Which of 10 crystals that contain manganese has a maximum atomic spin moment of 1.589 μB, within 0.070 μB? The maximum atomic spin moment was calculated for one candidate at a time with LDA in SIESTA. The volume per atom of each candidate is known from earlier calculations and is listed in the table below.

| candidate | structure | volume per atom (Å³) |
|---|---|---|
| Mn2GaNiN | P4/mmm | 10.254 |
| MnCoPd2 | C2/m | 12.895 |
| Mn2FeNi | P4/mmm | 10.709 |
| MnNiO3 | R-3 | 8.692 |
| Mn2AuPd | Heusler | 14.596 |
| MnNiAs2O6 | R3m | 11.256 |
| MnB2 | P6/mmm | 7.189 |
| Mn2AlCu | Pmmm | 11.697 |
| CaMnO3 | Pnma | 9.910 |
| Mn2AlAu | P4/mmm | 13.871 |

Among crystals that contain manganese, a larger volume per atom has in earlier results mostly gone together with a larger maximum atomic spin moment, and the search makes use of this. The first candidate is MnNiAs2O6, whose maximum atomic spin moment comes out as 2.733 μB. To lower the result, a candidate with a smaller volume per atom is needed. MnB2, at 7.189 Å³, gives 1.584 μB. This crystal meets the target within the tolerance and is the one sought.